# Searching over the pressure for a wanted volume per atom of K3AuO (Pm-3m)

Here we search for the pressure that gives K3AuO (Pm-3m) a volume per atom of 25.67 Å³, to within 0.20 Å³. The calculations are done with r2SCAN, using VASP 6.6.1. To answer this, we work with a short list of settings: 0, 1.5, 3 and 4.5 GPa. No other settings can be used for the runs.

To start, we run the calculation at 1.5 GPa. It gives 26.94 Å³. Let us use what we know from physics. The current value is too high, and pressure lowers the volume per atom. That points us toward 4.5 GPa, and the calculation gives 24.69 Å³. If we draw a straight line through the last two results, it meets the target at roughly 3.2 GPa. We take the closest available setting, 3 GPa, and get 25.69 Å³. Because this is within the tolerance, the search is finished after three runs.

It helps to see all the runs side by side, so they are summarized below in the order in which they were done.

```
pressure (GPa),volume per atom (Å³)
1.5,26.94
4.5,24.69
3,25.69
```